## Tuning the density of MnBiO3 (R3m) by biaxial strain in the (11-20) plane

To find out which biaxial strain in the (11-20) plane brought the density of MnBiO3 (R3m) to 7.99 g/cm³ (within 0.02 g/cm³), I did a series of calculations in UPET with PET-OMat-S. I was limited to runs at -3, -2, -1 and 0 %, so no intermediate settings were tried.

I started at 0 %, which gave 7.79 g/cm³. The result so far was too low, and stretching a crystal usually lowers its density. That pointed to -2 % as the next setting, which gave 8.00 g/cm³. The result was within the tolerance, which ended the search after two runs.